KSbN2O8 (R-3) and biaxial strain in the (0001) plane: a step-by-step search for a wanted strain normal to the plane

Our question is at what biaxial strain in the (0001) plane the strain normal to the plane of KSbN2O8 (R-3) reaches -3.7 %, allowing a tolerance of 0.3 %. To answer it, we run calculations with PET-OMat-S in UPET. Only -3, -1.5, +1.5 and +3 % are available as settings for the runs, and any answer must be chosen from among them.

A first run at +1.5 % gives us -1.7 %.

Since the result so far is too high and since a crystal that is stretched in a plane usually gets thinner across it, the sensible next step is +3 %. Running it gives -3.6 %. The result lies within the tolerance, which means the search is finished. Reaching -3.7 % took two runs.